For TiO2 (C2/m), the strain along [010] under uniaxial stress giving a minimum direct gap of 2.890 eV within 0.005 eV is located with LDA calculations in CP2K 2026.2. The accessible settings are limited to 0, +1.2, +2.4 and +3.6 %.

A first run at +3.6 % gives 2.857 eV. The value from the first run, made at an extreme setting, is below the target. The search therefore moves to the settings on one side, starting with +2.4 %, which gives 2.888 eV. This meets the target within tolerance, which ends the search.